## Finding the right strain along [001] under uniaxial stress for the uniaxial stress of SnO2 (rutile)

We looked for the strain along [001] under uniaxial stress that brings the uniaxial stress of SnO2 (rutile) to -2.85 GPa, with a tolerance of 0.30 GPa, using AM05 in SIESTA 5.4.2. Our choice was restricted to the settings we could actually run, which were -1, -0.5, +0.5 and +1 %.

At -0.5 %, the result is -1.44 GPa. Since more stretching needs more tensile stress and our value was too high, it made sense to try -1 % next. That run gave -2.91 GPa. We stopped here, since this result is within the tolerance. In total the search took two runs. Interpolated from our runs, the setting for exactly -2.85 GPa is about -0.980 %.